**YB2 (P6/mmm): solving for the pressure at a wanted mean nearest-neighbour distance**

Question: at what pressure does the mean nearest-neighbour distance of YB2 (P6/mmm) reach 2.133 Å, within 0.002 Å? I answered this with PBEsol calculations in the unnamed code. Only 0, 3, 6 and 12 GPa can be run, and nothing in between.

Starting at 0 GPa gives 2.156 Å.

Current result: too high. Pressure usually brings the atoms closer together, so the correction points one way, and 6 GPa is the next run. It gives 2.133 Å.

That is within the tolerance of the target, so the search stops here after two runs.